Screening crystals of three elements for a target formation energy

The aim is to identify, among 10 crystals of three elements, a crystal whose formation energy is -3.5938 eV/atom within 0.1000 eV/atom. Candidates are calculated sequentially with MACE-MPA-0+D3(BJ), using MACE.

The table below lists the volume per atom of each candidate, taken from earlier calculations.

```
candidate,structure,volume per atom (Å³)
ScHO2,P2_1/m,9.1
HfTiO4,P2/c,12.8
Bi3SbTe6,R-3m,33.4
Hf3Se5S,P31m,23.4
CaZrO3,I4/mcm,13.4
Hf3TiO8,P-43m,10.7
Sb2Se2S,Pnma,26.5
BaPSe3,P2_1/c,28.7
CaSnO3,P4mm,13.5
GeC2O6,C2,9.4
```

Earlier results show that for crystals of three elements the formation energy is mostly higher when the volume per atom is larger. The choice of candidates follows this trend. BaPSe3 is calculated first. Its formation energy is -1.0577 eV/atom. As the result lies above the target, Hf3TiO8 is chosen next for its smaller volume per atom of 10.7 Å³. It yields -3.6335 eV/atom. With this result the target of -3.5938 eV/atom is met within the tolerance, and the search among the crystals ends here.